**Setting the transverse speed of sound of CdO (rock salt) through the share of Cd replaced by Zn**

Runs with r2SCAN in the unnamed plane-wave code are to find the share of Cd replaced by Zn at which the transverse speed of sound of CdO (rock salt) is 2.61 km/s, within 0.02 km/s. Runs are possible only at 0, 25, 50, 75 and 100 %.

First run at 75 %: 3.03 km/s. Above target, direction unknown. Second run at 100 %: 3.27 km/s. By a linear estimate the target lies at about 31 %. Next run at 25 %, the nearest setting: 2.68 km/s. Moving further the same way, to 0 %: 2.56 km/s. No setting meets the target. The target of 2.61 km/s lies between the results for 0 % and 25 %, but neither is within tolerance. Closest is 0 %, with 2.56 km/s. A straight line between the two results reaches the target at about 10 %.

Each run made so far appears below, in the order it was made.

\begin{tabular}{lr}
\hline
share replaced (\%) & transverse speed of sound (km/s) \\
\hline
75 & 3.03 \\
100 & 3.27 \\
25 & 2.68 \\
0 & 2.56 \\
\hline
\end{tabular}